At which pressure does the volume per atom of K2CuPbCl6 (Fm-3m) come to 26.1 Å³, within 0.1 Å³? The question was answered with PBEsol calculations carried out in VASP. Runs are available at 0, 0.5, 1 and 1.5 GPa and at no other settings, which means the setting in question can only be one of these.

At 0 GPa, the first value obtained is 26.8 Å³. It is known that pressure lowers the volume per atom. With the current value too high, this pointed the search toward 0.5 GPa, and the run there gave 26.4 Å³. A straight line through the last two runs reaches the target at about 0.87 GPa, so the nearest available setting, 1 GPa, is taken next and gives 26.1 Å³. With 26.1 Å³ at 1 GPa, the target of 26.1 Å³ is met, after three runs in total.